We have 12 crystals of three elements. We want one with an elastic constant C12 of 80.15 GPa, give or take 5.00 GPa. Each candidate is calculated in turn with PBE in CP2K 2026.2.

Previous calculations already give one property for each candidate. That property is the volume per atom. The table shows it.

\begin{tabular}{lrr}
\hline
candidate & structure & volume per atom (Å³) \\
\hline
LaLuO3 & P6\_3/mmc & 16.5 \\
ScAlO3 & R32 & 10.3 \\
SiGeO4 & I-4m2 & 9.9 \\
SrCuSb & half-Heusler & 26.7 \\
Cd2PbSe3 & P-3m1 & 25.8 \\
ZnGa2Se4 & I-4 & 25.2 \\
YNi2Si2 & I4/mmm & 15.1 \\
ZnGeN2 & R3m & 12.1 \\
AlRu2Mo & Heusler & 14.3 \\
TiSiC2 & R3m & 11.8 \\
GaNi3Hg2 & P4/mmm & 14.8 \\
WSiC2 & P3m1 & 11.7 \\
\hline
\end{tabular}

Earlier results on crystals of three elements help here. Where the volume per atom is larger, the elastic constant C12 is mostly lower. The next candidate is chosen on this basis.

Starting with WSiC2, we obtain 126.43 GPa.

Too high. The next choice is LaLuO3, whose volume per atom is larger, at 16.5 Å³. Its result is 110.13 GPa.

The linear estimate from the last two results is a volume per atom of about 25.3 Å³. Among the remaining candidates, ZnGa2Se4 is nearest, with 25.2 Å³. The result is 25.07 GPa.

The search ends here without a match. From the results so far and the rule that guided the search, the wanted crystal should have a volume per atom between 16.5 Å³ and 25.2 Å³. None of the untried candidates has a volume per atom in that range. The closest result was that of LaLuO3, at 110.13 GPa.